**Determination of the share of Pb replaced by Ge that gives Mg2Pb (antifluorite) a prescribed heat capacity at 300 K**

The aim is to establish the share of Pb replaced by Ge for which the heat capacity at 300 K of Mg2Pb (antifluorite) lies within 0.05 J/(K·mol of atoms) of 24.05 J/(K·mol of atoms). To this end, runs at several settings were made with PBEsol in VASP. Calculations can be performed only at the following settings: 0, 25, 50, 75 and 100 %.

The search begins at 25 %, where the value obtained is 24.19 J/(K·mol of atoms). The value exceeds the target. One run alone does not indicate the direction of change, so a further run follows at 0 %, giving 24.48 J/(K·mol of atoms). Since the result departed further from the target, the setting is moved the other way, to 75 %, which yields 23.78 J/(K·mol of atoms). A linear estimate from the last two results places the target near 46 %. The run is therefore made at 50 %, the closest setting available, and yields 24.02 J/(K·mol of atoms). The deviation from the target is within the tolerance, and the search ends here.